Here we look for a biaxial strain in the (100) plane that brings the density of Al2GaInO6 (Cm) to 4.806 g/cm³. The tolerance is 0.009 g/cm³. The runs use MACE-MPA-0 in MACE. Keep the available settings in mind. They are 0, +1.5, +3 and +4.5 %, and nothing in between.

First run: at 0 %, we get 4.924 g/cm³.

With the value too high, we look to what we know: stretching a crystal usually lowers its density. This points to +1.5 %, which gives 4.862 g/cm³.

Draw a straight line through the last two results. It hits the target near +2.9 %. We run at +3 %, the closest setting we have, and get 4.804 g/cm³.

The search ends here, after three runs, since this result meets the target within the tolerance.